I wanted one of 12 films with (100) faces that contain palladium with a work function of 3.4 eV, within 0.1 eV. The candidates were calculated one by one with PBEsol in GPAW. From earlier calculations we already know the mean nearest-neighbour distance of every candidate:

| candidate | crystal structure | film | mean nearest-neighbour distance (Å) |
|---|---|---|---|
| LaLuInPd2(100) | – | 8 Å, La at the surface | 2.82 |
| CuPd3(100) | I4/mmm | 5.7 Å | 2.64 |
| Pd2W5Si5Ge3(100) | – | 8 Å, Pd at the surface | 2.58 |
| Lu2InPd2(100) | P4/mbm | 7.5 Å | 2.79 |
| SrPd2Ge2(100) | I4/mmm | 8.7 Å | 2.61 |
| CoPdGe(100) | P4/nmm | 5.4 Å | 2.39 |
| CaPd2As2(100) | I4/mmm | 8.6 Å | 2.57 |
| LuScInPd2(100) | – | 8 Å, Sc at the surface | 2.74 |
| PdGe(100) | Pnma | 11.4 Å | 2.49 |
| Y2Pd2Pb(100) | P4/mbm | 11.6 Å | 2.83 |
| PdPtSi2(100) | Pmn2_1 | 5.3 Å | 2.39 |
| NiPdGe2(100) | Pmn2_1 | 5.3 Å | 2.35 |

Among films with (100) faces that contain palladium, the earlier data show mean nearest-neighbour distance and work function mostly moving in opposite directions: a larger mean nearest-neighbour distance usually means a smaller work function. The choice of candidates follows that.

1. Starting with Pd2W5Si5Ge3(100), the calculated work function is 4.7 eV.
2. Since the result is above the target, I picked a crystal with a larger mean nearest-neighbour distance, LaLuInPd2(100) with 2.82 Å, and got 2.7 eV.
3. A straight line through the last two results puts the target at a mean nearest-neighbour distance of about 2.74 Å. Of the candidates left, LuScInPd2(100) is closest (2.74 Å), and it gives 3.4 eV.

It's within the tolerance, so this is the one. Total: three runs.